Problem: at which shear strain between [110] and [001] does the mean nearest-neighbour distance of Na (bcc) reach 3.4966 Å, to within 0.0060 Å? We answer this with PBE calculations in VASP. Keep in mind that calculations are available only at 0, +2.25, +4.5 and +6.75 %, so the answer has to be one of these settings.

Starting at 0 %, we find 3.6124 Å. Result of the first run, at an extreme setting: too high. Settings on one side are therefore excluded, and +2.25 % is run next. It gives 3.5741 Å. Drawing a straight line through the last two results, we expect the target at about +6.8 %. The nearest setting we can use is +6.75 %, and it gives 3.4976 Å. The target is met within the tolerance, and the search is complete.